To identify which of 11 crystals of space group R-3m reaches a minimum direct gap of 2.279 eV within 0.200 eV, the minimum direct gap is calculated candidate by candidate with PBE+D3(BJ) as implemented in SIESTA.

Each candidate's mean atomic mass, already known, is given in the table below.

```
candidate,mean atomic mass (u)
MgGeN2,31
CdCl2,61
ZnSnN2,53
MgZnO2,30
ZnCl2,45
InCuO2,53
Ca2NCl,32
AgBiO2,87
LiGaF4,25
Ba2SO,81
LiInF4,33
```

Among crystals of space group R-3m, a higher mean atomic mass has been found in earlier results to go mostly with a smaller minimum direct gap, and the selection was guided accordingly. A value of 3.878 eV is found for the first candidate, LiInF4. This result is too high, so a crystal with a higher mean atomic mass is taken next: CdCl2, with a mean atomic mass of 61 u. It gives 3.652 eV. To lower the result, a crystal with a higher mean atomic mass is selected: Ba2SO (81 u). Its calculation yields 2.208 eV. The target of 2.279 eV is reached within the tolerance, and the search was completed after three runs with this crystal.